This search looks for the biaxial strain in the (10-10) plane that brings the strain normal to the plane of Si (P6_3/mmc) to -0.214 %, within 0.040 %, using LAK in VASP 6.6.1. Calculations are available at -1, -0.5, +0.5 and +1 % and at no other settings.

At -0.5 % the result is 0.200 %. A crystal that is stretched in a plane usually gets thinner across it. With the current value too high, that points to +0.5 %, which gives -0.193 %. The search ends with this run, as the result lies within the tolerance.